A volume per atom of 11.99 Å³, within 0.02 Å³, was sought for LuTa3O9 (P2_1/m) by varying the biaxial strain in the (100) plane. All runs were performed with r2SCAN in VASP. Runs are restricted to the settings -2.25, -1.5, -0.75 and 0 %.

The first run, at 0 %, gave 12.21 Å³.

The result up to this point was too high. This, together with the fact that stretching a crystal usually gives it more volume, led to -1.5 % being calculated next, and 11.98 Å³ was obtained.

With this, the target was reached to within the tolerance after two runs in total.